The share of Ga replaced by In is to be found at which Ga2S3 (Cc) has a volume per atom of 21.88 Å³, within 0.20 Å³. Calculations are done with r2SCAN in VASP 6.6.1. Only the settings 0, 25, 50, 75 and 100 % can be used for runs.

First, 50 % is tried, giving 24.52 Å³. This lies above the target. For a second point, the run at 100 % gives 26.34 Å³. The step went the wrong way, so 25 %, on the other side, is tried next. It gives 22.88 Å³. The last two runs, joined by a straight line, point to about 3 %. At 0 %, the nearest available, 21.89 Å³ is obtained. This is within the tolerance of the target, and the search ends.

The runs are collected in the following table, in the order in which they were carried out.

| share replaced (%) | volume per atom (Å³) |
|---|---|
| 50 | 24.52 |
| 100 | 26.34 |
| 25 | 22.88 |
| 0 | 21.89 |